Among 13 crystals of two elements, we look for one whose maximum zone-centre phonon frequency without LO shift comes to 754.7 cm⁻¹, allowing 20.0 cm⁻¹ either way. We calculate the maximum zone-centre phonon frequency without LO shift with PET-OMat-S in UPET, one crystal at a time. The following table gives the mean atomic mass of each candidate. These values are known before the search begins.

| candidate | structure | mean atomic mass (u) |
|---|---|---|
| VSe | WC type | 65.0 |
| LaCd | CsCl type | 125.7 |
| VSi3 | I4/mmm | 33.8 |
| TiO2 | rutile | 26.6 |
| CoNi3 | P4/mmm | 58.8 |
| Ni3Sb | R-3m | 74.5 |
| Mo8N5 | P-4m2 | 64.4 |
| Pt2Si | antifluorite | 139.4 |
| CoCu3 | Fm-3m | 62.4 |
| AgS | zinc blende | 70.0 |
| ZrHf | CsCl type | 134.9 |
| Zr3Sn | Fm-3m | 98.1 |
| TaAl3 | I4/mmm | 65.5 |

Among crystals of two elements, a higher mean atomic mass mostly goes together with a lower maximum zone-centre phonon frequency without LO shift, as earlier results show. This gives us a useful hint for choosing the next candidate.

We begin the search with LaCd. The result is 97.3 cm⁻¹. Since the value is too low, a crystal with a lower mean atomic mass is chosen next. This is TiO2, with 26.6 u, and it gives 767.6 cm⁻¹. That is within the tolerance, which means we have found the crystal we wanted.